A search of crystals of space group R-3m for a given minimum direct gap

Which of 10 crystals of space group R-3m reaches a minimum direct gap of 3.071 eV, within 0.100 eV? Candidates are calculated one after another with r2SCAN in the unnamed plane-wave code. Geometries come from an earlier relaxation with PBEsol.

Candidates and their mean atomic mass, known beforehand:

```
candidate    mean atomic mass (u)
Pb4SeS3                    125.49
CuAgCl2                     60.58
Zr4GeO10                    39.83
ScInN2                      46.95
NaCoO2                      28.48
Zr3HfO8                     48.35
SnPb4Se5                   134.24
Mg3Zn2O5                    28.37
Zr2Hf2TiO10                 49.82
K4ZnP2                      40.53
```

Among crystals of space group R-3m, a higher mean atomic mass has mostly gone with a smaller minimum direct gap in earlier results. The search uses this to choose candidates.

First run: SnPb4Se5, giving 0.279 eV. To raise the value, Zr2Hf2TiO10 (mean atomic mass 49.82 u, so lower) is tried: 2.478 eV. The value is too low. NaCoO2, whose mean atomic mass is lower at 28.48 u, gives 1.859 eV. For NaCoO2, the result departs from the target despite its mean atomic mass. The search goes on. Mg3Zn2O5 follows, chosen for its lower mean atomic mass of 28.37 u. Result: 3.121 eV. This is close enough to 3.071 eV. The crystal sought has been found after four runs.